### Pressure as a control on the mean nearest-neighbour distance of TiSi2 (Fddd)

Which pressure gives TiSi2 (Fddd) a mean nearest-neighbour distance of 2.530 Å, within 0.002 Å, is the question here, and calculations with PBE in VASP settle it. Only the settings 0, 2.5, 5 and 7.5 GPa enter the calculations, so the answer must come from among them.

The first run, at 0 GPa, gives 2.541 Å.

The current result is too high, and pressure usually brings the atoms closer together. The next run therefore uses 2.5 GPa and yields 2.529 Å. The value now falls within the tolerance, which ends the search after two runs.